Ge7Pb (P3m1): finding the pressure that gives the wanted lattice parameter a

The question here is which pressure brings the lattice parameter a of Ge7Pb (P3m1) to 4.0135 Å, within 0.0040 Å. I ran PBEsol in the unnamed code to find it. The available runs cover 0, 1, 2, 3 and 4 GPa and nothing in between.

The first run, at 0 GPa, gives 4.0984 Å. At this point the value was too high, and it is known that pressure usually shortens the lattice parameters. Following that, I tried 2 GPa, which gave 4.0531 Å. A linear estimate gives about 3.7 GPa. The nearest available setting is 4 GPa, and there the value is 4.0138 Å. This result meets the target within the tolerance, and three runs were enough.

The table below gives every run, in the order in which I ran them.

| pressure (GPa) | a (Å) |
|---|---|
| 0 | 4.0984 |
| 2 | 4.0531 |
| 4 | 4.0138 |